**Matching a wanted change in volume per atom among point defects in crystals that contain sulfur**

Which of 13 point defects in crystals that contain sulfur has a change in volume per atom of 2.95 %, within 0.20 %? To find out, the change in volume per atom is calculated with r2SCAN+D3(BJ) in GPAW, one candidate at a time. From earlier calculations, the distance to the site's neighbours of each candidate is already known:

<table>
<tr><th>candidate</th><th>crystal structure</th><th>defect</th><th>mean distance to neighbours (Å)</th></tr>
<tr><td>TaS2</td><td>CdI2 type</td><td>P-doped, cell of 27 atoms</td><td>2.4420</td></tr>
<tr><td>CdHg5SeS5</td><td>P3m1</td><td>20% Bi</td><td>2.8882</td></tr>
<tr><td>HfS2</td><td>CdI2 type</td><td>12.5% Ge</td><td>2.7606</td></tr>
<tr><td>Bi2S3</td><td>R-3m</td><td>8.33% Sb</td><td>2.9897</td></tr>
<tr><td>NbWSe2S2</td><td>P-6m2</td><td>25% Sb</td><td>2.9980</td></tr>
<tr><td>ReWMo2S8</td><td>Pmm2</td><td>Bi-doped, cell of 24 atoms</td><td>2.6258</td></tr>
<tr><td>Ga4In2Se3S3</td><td>Cm</td><td>25% Si</td><td>2.3577</td></tr>
<tr><td>WMoS4</td><td>P-6m2</td><td>Sc-doped, cell of 24 atoms</td><td>2.4837</td></tr>
<tr><td>Ga4Se3S</td><td>P3m1</td><td>6.25% Si</td><td>2.3822</td></tr>
<tr><td>Mo4Se7S</td><td>R3m</td><td>I-doped, cell of 24 atoms</td><td>2.8155</td></tr>
<tr><td>NbW2MoS8</td><td>Cm</td><td>12.5% P</td><td>2.4067</td></tr>
<tr><td>In8Se7S</td><td>Pm</td><td>12.5% Cd</td><td>2.6405</td></tr>
<tr><td>Hf2TeSe2S</td><td>P3m1</td><td>25% Cl</td><td>2.6978</td></tr>
</table>

Earlier results for point defects in crystals that contain sulfur show that those with a larger distance to the site's neighbours mostly have a larger change in volume per atom. This guides the choice of the next candidate.

The search starts with Ga4Se3S with 6.25% Si, whose change in volume per atom turns out to be −0.53 %. That is too low, so the next candidate should have a larger distance to the site's neighbours: Hf2TeSe2S with 25% Cl, at 2.6978 Å. It gives −0.18 %. The value is below the target, so the next choice is NbWSe2S2 with 25% Sb, with a larger distance to the site's neighbours of 2.9980 Å, and it gives 3.01 %. This crystal meets the target, and the search stops here.